This search concerns SrMnBi2 (I4/mmm). We want the pressure at which its maximum atomic spin moment is 3.316 μB, within 0.010 μB. All runs use N12 in VASP 6.6.1. Pick the setting from this list: 0, 1.5, 3 and 6 GPa. Other values cannot be run.

Run 1 is at 1.5 GPa. We get 3.360 μB. The result is above the target. To find the direction, we run at 0 GPa. This gives 3.413 μB.

A straight line through the last two points crosses the target near 2.7 GPa. The closest setting we can run is 3 GPa. It gives 3.309 μB. This is close enough to 3.316 μB. We stop after three runs.